Among 11 crystals that contain hafnium, the task is to identify a crystal whose formation energy equals -0.859 eV/atom within 0.100 eV/atom. Each candidate in turn is calculated with PBEsol in VASP.

The table below lists the candidates together with their mean atomic mass, which is already known.

```
candidate,structure,mean atomic mass (u)
HfSiO4,P6_3mc,45.1
HfCd4SnO8,P2/m,62.5
Hf3Co4Ni2Si6,Fmmm,70.5
Hf2SiSnO8,Imm2,52.6
ZrHfTi2S8,C222,51.8
HfNiSiGe,P2_1/m,84.5
HfTiS4,Pmmn,59.1
Zr2HfCrN4,C2/m,58.6
Sc2HfO5,Cmc2_1,43.5
SrHfCd4Sb4,P2/m,120.3
HfPd2,I4/mmm,130.4
```

The choice was guided by a trend seen in earlier results for crystals that contain hafnium, namely that a higher mean atomic mass mostly comes with a higher formation energy. As a starting point, Sc2HfO5 is calculated, giving a formation energy of -3.656 eV/atom. The value falls short of the target, and the search therefore moves to a higher mean atomic mass. For SrHfCd4Sb4, with a mean atomic mass of 120.3 u, the result is -0.213 eV/atom. Since the result lies above the target, the next candidate should have a lower mean atomic mass. This is HfNiSiGe, with 84.5 u, and its calculation gives -0.460 eV/atom. This is too high, so a crystal with a lower mean atomic mass is tried next: Hf3Co4Ni2Si6, whose mean atomic mass is 70.5 u. It gives -0.833 eV/atom. This crystal therefore meets the target of -0.859 eV/atom, and no further candidates need to be examined.